Fermi velocity of TaC (rock salt) as a function of biaxial strain in the (001) plane

At which biaxial strain in the (001) plane does the Fermi velocity of TaC (rock salt) reach 9.468 ×10⁵ m/s, within 0.010 ×10⁵ m/s? Calculations with WC in FLEUR MaX-R8.1 answer this. Structures used here come from an earlier relaxation with PBE. The available settings are limited to -2.4, -1.6, -0.8 and 0 %.

Starting at 0 % gives a value of 9.400 ×10⁵ m/s. Run one, at the end of the available range, fell short of the target. This left settings on a single side only. The next choice was -0.8 %, with a result of 9.468 ×10⁵ m/s. The target of 9.468 ×10⁵ m/s is met within the tolerance, and the search is complete.